# Searching among crystals of space group R32 for a chosen density

Calculations with PBE, run in Quantum ESPRESSO, are used here to find which of 11 crystals of space group R32 has a density of 2.1 g/cm³, within a tolerance of 0.2 g/cm³, testing one candidate at a time.

We already know the mean atomic mass of all candidates. The table lists it.

```
candidate   mean atomic mass (u)
KLiTa2O6                   50.39
Sc2PbB2O7                  35.89
MgSiO3                     20.08
TaNb5N6                    60.79
Fe6TeSe5                   71.46
SiO2                       20.03
Au5Sn                     183.93
AlInS3                     47.60
CsBe2BO3F2                 27.53
Cr3Mo3Si2                  62.50
NaLiNb2S6                  40.81
```

Among crystals of space group R32, a higher mean atomic mass has mostly gone together with a higher density in earlier results, and the search makes use of this.

The first candidate is Fe6TeSe5, whose density comes out at 6.7 g/cm³. To bring the value down toward the target, we take SiO2, with a lower mean atomic mass of 20.03 u. Its result is 2.0 g/cm³. The target of 2.1 g/cm³ has now been reached closely enough, and this crystal ends the search after two runs.